The aim here is to find the biaxial strain in the (0001) plane at which HfSe2 (R-3m) has a density of 7.04 g/cm³, to within 0.03 g/cm³. The runs were done with rev-vdW-DF2 in Quantum ESPRESSO. Bear in mind that we can only look at -3, -1.5, 0, +1.5 and +3 %, since those are the settings for which runs can be done here.

A first calculation at 0 % yields 7.22 g/cm³. The value so far is too high. Since stretching a crystal usually lowers its density, the next setting to try is +3 %, which gives 6.92 g/cm³.

A straight-line estimate through the last two runs lands at about +1.8 %. Since +1.5 % is the nearest available setting, that was run next, giving 7.06 g/cm³. This is within the tolerance of the target, so the search stops here after three runs.

The runs described in this entry are summarised below, in the order in which they were run.

| strain (%) | density (g/cm³) |
|---|---|
| 0 | 7.22 |
| 3 | 6.92 |
| 1.5 | 7.06 |